## Searching over strain along [100] under uniaxial stress for a target effective hole mass in La3NbO7 (Cmcm)

The task is to find the strain along [100] under uniaxial stress at which La3NbO7 (Cmcm) has an effective hole mass of 1.972 mₑ. A result within 0.020 mₑ counts. We use r2SCAN in VASP 6.6.1. The available settings are -2.4, -1.2, 0, +1.2 and +2.4 %. No values in between can be computed here.

We start at -1.2 %. The result is 2.206 mₑ.

Too high. We need a second point to see which way the value moves. At -2.4 % it is 2.319 mₑ.

A linear estimate gives about +1.3 %. We pick +1.2 %, the closest available setting. The run gives 2.040 mₑ.

A linear estimate from the last two runs puts the target near +2.1 %. We take the closest setting we have, +2.4 %. The result is 1.980 mₑ.

That meets the tolerance. No further runs are needed.